Matching a desired substitution energy among bismuth-doped crystals

Calculations with r2SCAN+D3(BJ)-ATM in the unnamed code, one candidate at a time, are used to find which of 12 bismuth-doped crystals has a substitution energy of 4.20 eV, allowing 0.30 eV. What earlier calculations tell us about the distance to the site's neighbours of the candidates is summarised in this table.

| candidate | crystal structure | defect | mean distance to neighbours (Å) |
|---|---|---|---|
| CdSnO3 | Pnma | Bi-doped, cell of 40 atoms | 2.18 |
| HfO2 | P4_2/nmc | Bi-doped, cell of 48 atoms | 2.17 |
| Sb2AsS2 | C2/m | Bi-doped, cell of 30 atoms | 2.86 |
| PtTeS | P-3m1 | Bi-doped, cell of 24 atoms | 2.77 |
| ZrO2 | rutile | Bi-doped, cell of 24 atoms | 2.21 |
| GaS | R-3m | Bi-doped, cell of 52 atoms | 2.63 |
| AlAs | zinc blende | Bi-doped, cell of 54 atoms | 2.63 |
| ScTaO4 | P2/c | Bi-doped, cell of 24 atoms | 2.10 |
| TaMoTeS3 | P3m1 | Bi-doped, cell of 24 atoms | 2.70 |
| CdCu2SnSe4 | I-42m | Bi-doped, cell of 32 atoms | 2.75 |
| Sr3Ti2O7 | I4/mmm | Bi-doped, cell of 48 atoms | 2.14 |
| GeSnO4 | Cmmm | Bi-doped, cell of 24 atoms | 2.16 |

Among bismuth-doped crystals, the distance to the site's neighbours and the substitution energy tend to move in opposite directions in earlier results, so a larger distance to the site's neighbours points to a lower substitution energy. This helps decide where to look.

1. First in line is Bi-doped CdSnO3, with a calculated substitution energy of 3.18 eV.
2. Since the value is below the target, the search moves to a crystal with a smaller distance to the site's neighbours, namely Bi-doped Sr3Ti2O7 (2.14 Å), which gives 9.27 eV.
3. Being too high, the result points towards a larger distance to the site's neighbours, so Bi-doped HfO2 is tried next. Its distance to the site's neighbours is 2.17 Å, and it yields 8.90 eV.

The search closes here with nothing found. The results so far, read together with the rule that guided each choice, place the wanted distance to the site's neighbours between 2.17 Å and 2.18 Å. No candidate left to try lies in that range, and the closest any result came was Bi-doped CdSnO3's 3.18 eV.